Which of the crystals that contain tungsten has the wanted density

I am looking for a crystal among 15 crystals that contain tungsten whose density is 7.61 g/cm³, within 0.40 g/cm³. Each candidate is calculated in turn with PBEsol in VASP.

The following table gives the known mean atomic mass for every candidate.

```
candidate            mean atomic mass (u)
WO3 (P-42_1m)                        58.0
WMoO6 (P2_1/m)                       47.0
HfWO5 (C2/m)                         63.2
TaVWP3 (Cm)                          84.8
V2Co9W (R3m)                         68.0
TaW2Mo3N6 (P3m1)                     76.7
WSb2 (Pnnm)                         142.5
Ru3W (Cu3Au type)                   121.8
NiRuW4 (R-3m)                       149.2
TaNbW6Si6Ge2 (Fmm2)                 105.7
PdWSi (P-62m)                       106.1
TaW (P2_1/m)                        182.4
AlWCO (P3m1)                         59.7
Nb3AlPtW3 (R3)                      131.5
Zr2WSiO8 (R3m)                       43.5
```

Among crystals that contain tungsten, the mean atomic mass and the density have mostly risen together in earlier results: where the mean atomic mass is higher, the density is usually higher. The search uses this as a guide.

The calculation for Ru3W, the first candidate, gives 14.53 g/cm³. Above target. The next choice is WMoO6, with a lower mean atomic mass of 47.0 u, giving 5.60 g/cm³. A linear estimate from the last two results gives a mean atomic mass of about 63.8 u. The closest remaining candidate is HfWO5 (63.2 u). Its result is 7.47 g/cm³. That matches the target of 7.61 g/cm³, and the search stops after three runs.